# The thickness of a hydrogen-capped film with (110) faces at which SiC (zinc blende) reaches a chosen minimum direct gap

For SiC (zinc blende), the minimum direct gap is to be brought to 1.554 eV, within 0.040 eV, by choosing the thickness of a hydrogen-capped film with (110) faces. Calculations with PBEsol in VASP at different settings settle the question. Here the available settings are 6.2, 9.2, 12.3 and 15.4 Å, and results exist for no others.

Starting at 6.2 Å, the result is 2.332 eV. We started at one end of the available settings, and the value there is too high. Only the settings on the opposite side can help, so the next run uses 9.2 Å and yields 1.899 eV.

This moved towards the target but fell short, so we go further, to 12.3 Å, and obtain 1.692 eV. The direction was right, but the step was too small. Going on to 15.4 Å yields 1.572 eV. This meets the target of 1.554 eV: at 15.4 Å the result is 1.572 eV, after four runs in all.